**Crystals that contain yttrium: search by Debye temperature**

We search 11 crystals that contain yttrium for a Debye temperature of 260.76 K within 10.00 K, running SevenNet-0 in SevenNet for one candidate after another. Known values of mean nearest-neighbour distance from earlier calculations are collected here for all candidates.

| candidate | structure | mean nearest-neighbour distance (Å) |
|---|---|---|
| YAlO3 | R-3 | 1.988 |
| LaYAl2O6 | P-3m1 | 1.962 |
| YTaSi2O8 | I-4 | 1.748 |
| YNiSb | half-Heusler | 2.756 |
| Ce2YO3 | P-3m1 | 2.453 |
| Y2TiNiO6 | P2_1/c | 2.039 |
| LaY | P3m1 | 3.617 |
| LuYV2O8 | I-4 | 1.855 |
| KYHf2O6 | P4/mmm | 2.204 |
| LiYTi2O6 | Pmn2_1 | 1.935 |
| YScSi2O7 | C2/m | 1.741 |

In earlier results for crystals that contain yttrium, the Debye temperature is mostly lower where the mean nearest-neighbour distance is larger. The search relies on this within these crystals.

1. For Ce2YO3, the first candidate, the calculated Debye temperature is 380.49 K.
2. Since the value is too high, we choose YNiSb, whose mean nearest-neighbour distance is larger at 2.756 Å. The result is 259.86 K.

With this result, the sought crystal is found and the search is complete.